At which biaxial strain in the (10-10) plane does the minimum direct gap of K3NaS2O8 (P-3m1) reach 5.570 eV, within 0.010 eV? I ran PBEsol calculations in VASP to find out. Calculations were possible at -1.2, 0, +1.2 and +2.4 %, and at no other settings.

At +2.4 % the result is 5.375 eV.

First run: an extreme setting, and the value is too low. There is nothing further out in that direction, so the search moves the other way. +1.2 % gives 5.478 eV.

Drawing a straight line through the last two results puts the target near +0.1 %. I ran the nearest setting, 0 %, and got 5.569 eV.

Good enough. The search ends here, after three runs in total.